The aim is to find, among 14 crystals of space group Ama2 that contain oxygen, a crystal with a band gap on the k-point mesh of 1.9 eV, to within 0.1 eV. Each candidate is calculated in turn with r2SCAN in VASP 6.6.1. The geometries come from an earlier relaxation with PBE+U. A gap below 0.1 eV counts as zero.

The mean atomic mass is already known for each candidate, as listed below.

```
candidate    mean atomic mass (u)
Cr2PbO4                        54
MnAg4O3                        67
Mn2Ag2Si2O7                    38
Co2PbSb3O8                     58
Mn2BiSb3O8                     58
CaMnGe2O7                      32
K2Co2Ge2O7                     35
V3MnO4F4                       29
Na2Ni2Si2O7                    26
VAuO2                          70
Na2Mn2Si2O7                    25
RbV4O9                         31
V3CrO4F4                       29
V2MnIn3O9                      43
```

Among crystals of space group Ama2 that contain oxygen, a higher mean atomic mass has mostly gone with a smaller band gap on the k-point mesh in earlier results. This guides which candidate I try next. The first candidate is K2Co2Ge2O7, and its band gap on the k-point mesh comes out as 1.7 eV. Below the target, so the next candidate should have a lower mean atomic mass. RbV4O9, at 31 u, gives 0.2 eV. RbV4O9 moved the result further from the target, so the mean atomic mass alone is not a reliable guide. Since the value falls short, I move to a lower mean atomic mass and choose Na2Mn2Si2O7 (25 u). The result is 2.7 eV. Fitting a straight line to the last two results gives a mean atomic mass of about 27 u. The nearest candidate left is Na2Ni2Si2O7, at 26 u, which gives 1.8 eV. The result is close enough to 1.9 eV. I take this crystal as the answer.